The aim is to find which of 9 crystals of space group Cmmm has a density of 11.2 g/cm³, to within 0.2 g/cm³. The density is calculated for one candidate at a time with HSE03 in the unnamed code. The table below lists the known mean atomic mass of each candidate.

```
candidate  mean atomic mass (u)
HfW2N                       140
AlWO4                        46
HfTi2N                       72
ZrNb3C4                      52
AlWSe4                       88
HfMo2N                       96
ZrTa3C4                      85
ZrTi3C4                      35
ZrHf3C4                      84
```

Previous results show a tendency, within crystals of space group Cmmm, for a higher mean atomic mass to go with a higher density. This informs the order in which candidates are examined.

1. A first calculation, for ZrTa3C4, returns 12.4 g/cm³.
2. Since the result is above the target, ZrHf3C4 is chosen next for its lower mean atomic mass of 84 u. Its result is 11.1 g/cm³.

That matches the target of 11.2 g/cm³ to within tolerance, so this crystal is the one sought, found after two runs.